The target is a transverse strain of -0.053 % for NbW3S8 (P-6m2), within 0.007 %, and the setting to be found is the strain along [0001] under uniaxial stress. All runs use PBE+D3(BJ) in GPAW. Calculations can be run only at the following settings: -2, -1, +1 and +2 %.

Starting at +1 %, the calculation gives -0.031 %. With the result too high, the choice of the next setting follows from the fact that a crystal that is stretched in one direction usually shrinks across it. Running +2 % gives -0.057 %. The value falls within the tolerance of the target, which completes the search in two runs. By interpolation between the runs, the setting for exactly -0.053 % is about +1.85 %.